Among 9 crystals of space group Cm that contain oxygen, is there one whose longitudinal speed of sound comes to 7.55 km/s, within 0.10 km/s? The longitudinal speed of sound of each candidate is worked out in turn, using MACE-MPA-0 in MACE.

What we do know beforehand is the mean atomic mass of every candidate, as follows.

| candidate | mean atomic mass (u) |
|---|---|
| Zn4Cd3CuO8 | 49.39 |
| TiSiN2O | 23.99 |
| ZrSiN2O | 32.66 |
| Zn2Al3GaO8 | 29.24 |
| LaLu3Y2O9 | 65.71 |
| HfSiN2O | 50.12 |
| ZnCdGe2O4 | 48.38 |
| Li3AlGaInO6 | 27.36 |
| La4TeS3O4 | 70.28 |

For crystals of space group Cm that contain oxygen, past results indicate that the mean atomic mass and the longitudinal speed of sound tend to move in opposite directions. A higher mean atomic mass therefore points to a lower longitudinal speed of sound, which informs the next choice.

Beginning with HfSiN2O, we obtain a longitudinal speed of sound of 5.47 km/s. Since the value is below the target, a crystal with a lower mean atomic mass comes next. Li3AlGaInO6, whose mean atomic mass is 27.36 u, yields 6.65 km/s. The result falls short, pointing to a crystal with a lower mean atomic mass. We take TiSiN2O, at 23.99 u, and obtain 7.56 km/s. That settles it: this is the crystal that meets the target of 7.55 km/s.